For K3AuO (Pm-3m), we vary the pressure and calculate the lattice parameter a with PBEsol in VASP until it meets 5.10 Å, within 0.01 Å. Our setup supports runs at 0, 1.5, 3 and 4.5 GPa only.

Starting at 0 GPa, the calculation gives 5.21 Å. The current result is too high, and pressure usually shortens the lattice parameters. The next run therefore uses 1.5 GPa and yields 5.10 Å. This value falls within the tolerance, and the search concludes.